# Finding the thickness of a film with (110) faces at which AgGaS2 (I-42d) reaches a given band gap

Consider AgGaS2 (I-42d). Calculations with PBE in VASP are used to find the thickness of a film with (110) faces at which its band gap equals 2.44 eV, to within 0.04 eV. In this exercise the calculations can be carried out only at the settings 4.1, 6.1, 8.2 and 10.2 Å, so the answer must be chosen from among these values.

Starting at 8.2 Å, we find 1.65 eV. The result falls short of the target. To learn which way to go, we add a run at 4.1 Å, which yields 2.46 eV. The result is within the tolerance of the target, so we stop here, having made two runs.